**Identification of a crystal with a given minimum direct gap from among crystals of the ReO3 type**

From 8 crystals of the ReO3 type, a crystal is to be identified whose minimum direct gap is 1.08 eV, within 0.05 eV. The minimum direct gap is obtained one candidate at a time from HSE06 calculations in the unnamed code. The values of mean nearest-neighbour distance from earlier calculations are collected in the following table.

| candidate | mean nearest-neighbour distance (Å) |
|---|---|
| Na3P | 2.7388 |
| Ag3P | 2.4064 |
| Li3N | 1.9218 |
| Cu3As | 2.2967 |
| Au3N | 2.1400 |
| Cu3P | 2.2028 |
| Cu3N | 1.9084 |
| WO3 | 1.8912 |

The choice is guided by earlier results for crystals of the ReO3 type: where the mean nearest-neighbour distance is larger, the minimum direct gap mostly takes a smaller value.

1. The first candidate is WO3, whose minimum direct gap comes out as 2.84 eV.
2. Since the value is too high, a candidate with a larger mean nearest-neighbour distance is chosen, namely Na3P (2.7388 Å). The calculation gives 1.11 eV.

The search is thus complete: this crystal meets the requirement within the tolerance.